This section searches 8 crystals of space group P3_121 for one whose static permittivity equals 8.8, allowing a deviation of 0.1. Each candidate is calculated separately in VASP 6.6.1 with PBEsol. Previous calculations have established the band gap of each candidate. The table below presents these values.

```
candidate	band gap (eV)
CO2	6.08
InPO4	3.15
GaPO4	4.58
Al2O3	3.56
GeO2	3.37
B2S3	1.97
ZnF2	3.74
SiSe2	1.42
```

Among crystals of space group P3_121, a larger band gap has generally been found to accompany a lower static permittivity in earlier results. The selection of candidates is guided accordingly. The search begins with ZnF2, for which the calculation gives 6.1. Since the result falls short of the target, the next candidate is chosen with a smaller band gap. This is B2S3, with a band gap of 1.97 eV, and its calculation yields 8.8. The deviation from the target lies within the tolerance. This crystal is accordingly the one sought, found after two runs.